# Search over biaxial strain in the (110) plane for a target strain normal to the plane of Na2Se (antifluorite)

It is to be determined at which biaxial strain in the (110) plane the strain normal to the plane of Na2Se (antifluorite) is -0.7 %, with a tolerance of 0.1 %. LDA calculations in SIESTA are used for this. The choice of setting is confined to -2, -1, +1 and +2 %, as runs cannot be performed anywhere else.

A first run was made at -1 %, giving 0.7 %. The result so far is too high. Given that a crystal that is stretched in a plane usually gets thinner across it, the appropriate next setting is +2 %, and the value obtained with it is -1.4 %. A linear estimate from the last two runs places the target near +1.0 %. The closest available setting is +1 %, where -0.7 % was obtained. The value is accepted, since it falls within the tolerance of the target. The search ends after three runs.